Among 8 crystals of space group R3m, I looked for one with a minimum direct gap of 1.172 eV (within 0.060 eV), calculating candidates one by one with PBEsol in VASP.

For guidance, the table gives the known mean atomic mass of every candidate.

| candidate | mean atomic mass (u) |
|---|---|
| Ba3LaTa3O12 | 67.7 |
| Ti2NiPtSn2 | 97.8 |
| Cs2GeI3Cl3 | 91.7 |
| Zr2NiPtSn2 | 112.3 |
| ZnBe3SeS3 | 33.4 |
| Al2CS | 24.5 |
| Hf2NiPtSn2 | 141.4 |
| AlBSbAs | 58.6 |

For crystals of space group R3m, previous results indicate that the mean atomic mass and the minimum direct gap tend to move in opposite directions: where the mean atomic mass is higher, the minimum direct gap is mostly smaller. This informs the order of candidates. Starting with Ba3LaTa3O12, the result is 3.202 eV. Since the result is above the target, I chose a crystal with a higher mean atomic mass, namely Hf2NiPtSn2 (141.4 u), which gave 1.114 eV. That matches the target of 1.172 eV, so this crystal is the one looked for.